At which share of Pd replaced by Ni does the maximum zone-centre vibration frequency of La2Zn3Pd4Ge3 (P6/mmm) come to 267.9 cm⁻¹, within 2.0 cm⁻¹? The question was answered with PET-OMat-S calculations carried out in UPET. Runs are available at 0, 25, 50, 75 and 100 % and at no other settings, which means the setting in question can only be one of these.

At 25 %, the first value obtained is 253.0 cm⁻¹. Since the value is too low and one run cannot indicate the direction, a second calculation is carried out at 75 %, with a result of 268.4 cm⁻¹. With 268.4 cm⁻¹ at 75 %, the target of 267.9 cm⁻¹ is met, after two runs in total.